The task is to find which of 10 crystals that contain strontium has a mean nearest-neighbour distance of 2.08 Å, within 0.06 Å. We calculate the mean nearest-neighbour distance for one candidate at a time with PBE in GPAW 26.7.0. Each candidate comes with a known mean atomic mass, listed below.

```
candidate   structure  mean atomic mass (u)
Sr3Ca      Cu3Au type                    76
Sr2CdHg       Heusler                   122
SrH2         fluorite                    30
K2SrSnCl6      P4/mmm                    50
BaSrPb2O6      P4/mmm                    74
SrMgFeH6        F-43m                    19
SrZn2Ga2       P4/nmm                    72
SrMg2SnH8       P-3m1                    22
BaSrZr2O6        Imm2                    50
Sr2ZrPbO6        C2/m                    57
```

The choice is guided by what earlier results show for crystals that contain strontium: where the mean atomic mass is higher, the mean nearest-neighbour distance is mostly larger as well.

The first candidate is K2SrSnCl6, and its mean nearest-neighbour distance comes out as 3.02 Å. That is too high, so we move to a crystal with a lower mean atomic mass: SrMgFeH6, at 19 u. It gives 1.79 Å. That is too low, so we move to a crystal with a higher mean atomic mass: SrH2, at 30 u. It gives 2.54 Å. From a straight line through the last two results, the target should sit at a mean atomic mass of about 23 u. SrMg2SnH8, with 22 u, is the nearest remaining candidate and gives 1.92 Å. After four runs, the search ends without a match. Going by the results so far and the rule we used to choose candidates, the crystal we want should have a mean atomic mass between 22 u and 30 u, but none of the untried candidates falls in that range. The closest result was the one for SrMg2SnH8, at 1.92 Å.